A target bulk modulus for Si3Ge (P-4m2): search over the share of Si replaced by C

For Si3Ge (P-4m2), a bulk modulus of 115.5 GPa is wanted, within 9.0 GPa. The share of Si replaced by C that gives it is found from PBEsol calculations in GPAW. The runs are limited to 0, 33.3, 50, 83.3 and 100 %.

The starting point is 100 %. There, 271.9 GPa is found. Too high a value was returned by the first run. That run had been made at an extreme setting. For this reason the remaining candidates all lie on one side, and 50 % is taken next. The result is 158.9 GPa. A straight line through the last two results points to about 31 %. The closest available setting, 33.3 %, gives 131.0 GPa. The last step went the right way, but not far enough. So 0 % is tried, further on. It gives 87.9 GPa. Between 0 % and 33.3 %, no further settings are available. The target of 115.5 GPa falls between their results, but neither is within the tolerance. The closer value, 131.0 GPa, is given by 33.3 %. By a straight line between the two results, the target would be reached at about 21 %.